Which biaxial strain in the (001) plane gives NaPN2 (I-42d) a volume per atom of 10.74 Å³, within 0.01 Å³, is determined here by calculations with PBEsol in VASP. Runs could be performed at -2.4, -1.6, -0.8 and 0 % and at no other settings.

The first run, at 0 %, gives 10.81 Å³.

Here the value was too high, and stretching a crystal usually gives it more volume. The next setting chosen on that basis was -1.6 %, giving 10.68 Å³.

By a linear estimate from the last two runs, the target lies at about -0.86 %. At -0.8 %, the nearest setting available, the value is 10.74 Å³.

At -0.8 %, with 10.74 Å³, the target of 10.74 Å³ is met.